We look for the biaxial strain in the (001) plane that brings the density of Na2ZnSiO4 (Pc) to 3.443 g/cm³, with a tolerance of 0.007 g/cm³, using r2SCAN calculations in VASP 6.6.1. Calculations can only be run at the following settings: -2.4, -1.2, 0, +1.2 and +2.4 %.

Starting at −2.4 %, we obtain 3.458 g/cm³. Our value is too high. It is known that stretching a crystal usually lowers its density, so the search continues with 0 %. This gives 3.390 g/cm³. Between −2.4 % and 0 % lies the target, so we run at −1.2 % and get 3.425 g/cm³. Neither −2.4 % nor −1.2 % gives a result within the tolerance, even though the target of 3.443 g/cm³ lies between them and they are adjacent settings. The closest result is that of −2.4 %, namely 3.458 g/cm³, and a linear estimate places the target at about −1.9 %.